Determination of the biaxial strain in the (001) plane that yields a prescribed in-plane stress in NbS3 (P-1)

At which biaxial strain in the (001) plane does the in-plane stress of NbS3 (P-1) come to 2.371 GPa, within 0.300 GPa? This is determined below with rev-vdW-DF2 in VASP. The settings considered here are restricted to -1.6, -0.8, +0.8 and +1.6 %.

At −1.6 %, a value of −2.820 GPa is obtained. It is known that more stretching needs more tensile stress. With the current value too low, the calculation was therefore repeated at +0.8 %, which yielded 1.274 GPa. A straight line through the last two runs reaches the target at about +1.44 %. The nearest available setting, +1.6 %, gives 2.468 GPa. This lies within the tolerance, and the search was concluded after three runs.